Among 15 crystals of space group Amm2, one is sought whose longitudinal speed of sound equals 5.40 km/s to within 0.10 km/s. Calculations with SevenNet-0 in SevenNet are made for a single candidate at a time.

The mean atomic mass is already known for every candidate and is listed below.

| candidate | mean atomic mass (u) |
|---|---|
| Ba2ScTaO6 | 60 |
| MgZnSi4O10 | 23 |
| VMnAlB2 | 31 |
| MgZnGe4O10 | 34 |
| Ti2Ta2NbVC6 | 56 |
| BaSrHfTiO6 | 55 |
| KTiSn2O6 | 42 |
| SrCaHf2O6 | 58 |
| TaNbWP3 | 92 |
| TaVN2 | 65 |
| MgZnSn4O10 | 45 |
| Ba2NbFeO6 | 52 |
| Ti3Al8W | 45 |
| Sr2Pd4BiAsP2 | 95 |
| SrHf2PbO6 | 75 |

Previous results show a tendency, within crystals of space group Amm2, for a higher mean atomic mass to go with a lower longitudinal speed of sound. This informs the order in which candidates are examined.

MgZnSn4O10 is taken first, and its longitudinal speed of sound is 5.97 km/s. With the value above the target, a candidate with a higher mean atomic mass is needed, and BaSrHfTiO6 (55 u) gives 5.87 km/s. This is too high, so a crystal with a higher mean atomic mass comes next: TaVN2, whose mean atomic mass is 65 u. It gives 6.66 km/s. Contrary to expectation, TaVN2 takes the value further from the target, which shows that the mean atomic mass does not determine everything. The search goes on. Since the result is above the target, TaNbWP3 is chosen next for its higher mean atomic mass of 92 u. Its result is 5.40 km/s. This is the crystal that was sought, and the search ends here.